To find a crystal with an electron affinity of 3.76 eV (tolerance 0.20 eV) among 11 films that contain oxygen, we calculated candidates individually with rSCAN in VASP. Prior to these calculations, all structures were relaxed with r2SCAN. Values of the band gap from earlier calculations are available for all candidates and are collected in the table below.

```
candidate,crystal structure,film,band gap (eV)
ZrSO(100),P4/nmm,9.0 Å,1.922
TiGeO4(100),P-42_1m,9.1 Å,2.467
LiScO2(001),P4_12_12,4.9 Å,3.645
LaSO(110),Cmce,13.4 Å,2.066
Nb2O5(010),Pmmn,19.3 Å,1.562
SiGeO4(110),C222_1,14.9 Å,4.896
MgO(001),rock salt,6.3 Å,4.119
HfO2(100),Pca2_1,5.2 Å,4.581
NaSbO3(11-20),R-3,10.7 Å,2.660
HfTiO4(010),P2_12_12,10.1 Å,3.159
HfSnO4(100),Cmmm,13.4 Å,1.921
```

Guided by earlier results for films that contain oxygen, candidates were chosen on the basis that a larger band gap mostly goes with a smaller electron affinity among them. With ZrSO(100) as the first candidate, the electron affinity is 4.32 eV. With the value above the target, we turned to TiGeO4(100), whose band gap is larger at 2.467 eV, giving 5.85 eV. Contrary to expectation, TiGeO4(100) brought the result further away. Other factors besides the band gap play a role, and the search goes on. Being too high, the value calls for a larger band gap. For LiScO2(001), with 3.645 eV, the result is 1.48 eV. Following the linear estimate of about 3.030 eV for the band gap, the next candidate was HfTiO4(010) (3.159 eV), which yields 3.94 eV. No other candidates were needed, because this crystal meets the target of 3.76 eV within the tolerance.